# Matching a target net spin moment per atom within crystals that contain manganese

Search among 10 crystals that contain manganese for a net spin moment per atom of 1.603 μB within 0.050 μB, calculating one candidate at a time with WC in Quantum ESPRESSO 7.5. Relaxation of the structures was done earlier, with PBEsol.

Earlier calculations give the density of states near the Fermi level of each candidate:

```
candidate         structure  DOS within 0.2 eV of the Fermi level (states/eV per atom)
MnCoNi2B4                Pm                                                       0.44
MnAlBi2O6                R3                                                       0.30
MnFeCoNi5              Pmm2                                                       0.77
SrMnAuAs2             I-4m2                                                       0.26
MnCoPdPt               P4mm                                                       0.85
MnN                wurtzite                                                       0.79
MnCoNiPd               P4mm                                                       0.95
MnFeCoPd               P4mm                                                       1.25
LaMnO3     cubic perovskite                                                       0.23
MnAuP                 P-62m                                                       0.75
```

The choice is guided by earlier results for crystals that contain manganese: where the density of states near the Fermi level is higher, the net spin moment per atom is mostly larger.

1. MnFeCoPd first: 1.708 μB.
2. To bring the result down, MnCoNiPd was tried, having a lower density of states near the Fermi level of 0.95 states/eV per atom. It gives 1.624 μB.

This is the crystal sought, found after two runs.